The task is to find, among 13 crystals of space group R3m, a crystal whose band gap is 0.400 eV, with a tolerance of 0.090 eV. Each candidate is calculated in turn using PBEsol in PySCF. All structures had first been relaxed with PBE, and the calculations were then done on them. For each candidate we already know the mean atomic mass, as listed below.

```
candidate,mean atomic mass (u)
Cd2SeS,84
AlInSbAs,85
AlIn4Sb3As2,100
Si5Ge3Sn2,60
Si2Ge2Sn,64
Cs2InTlCl6,80
Al2SbAs,63
BaTiO3,47
AlIn3AsP3,67
Sn4Te3S5,85
KNbO3,36
Sn4Se3S5,73
GaInSb2,107
```

Within crystals of space group R3m, earlier calculations suggest that a higher mean atomic mass usually comes with a smaller band gap. That tendency guides which candidate is tried next.

We start with AlIn4Sb3As2. Its band gap is 0.000 eV. As the result lies below the target, the next choice is Sn4Te3S5, with a lower mean atomic mass of 85 u. It gives 0.000 eV. The result is below the target. We therefore move to a lower mean atomic mass and take Cs2InTlCl6 (80 u), which gives 0.520 eV. The last two results, taken on a straight line, point to a mean atomic mass of about 81 u. We therefore take Cd2SeS, whose mean atomic mass of 84 u is nearest, and obtain 0.446 eV. This is the crystal that was sought, so the search stops after four runs.